### Finding the share of Sb replaced by As that gives ScSb (rock salt) its target longitudinal speed of sound

The question for ScSb (rock salt) is at which share of Sb replaced by As its longitudinal speed of sound reaches 5.2 km/s, within 0.1 km/s. We answer it with PBEsol calculations in VASP 6.6.1. Keep in mind that the calculations can only be done at 0, 25, 50, 75 and 100 %.

First up is 25 %, giving 4.8 km/s. That is too low, and one run does not show which way to move, so the second run goes at 0 %. It gives 4.6 km/s. From the last two runs, a linear estimate lands at about 75 %. The closest setting we can use is 75 %. Result: 5.4 km/s. The straight line through the two most recent runs hits the target around 56 %. At 50 %, the nearest available setting, we get 5.1 km/s. Good enough: it is inside the tolerance band around 5.2 km/s, so no further runs are needed.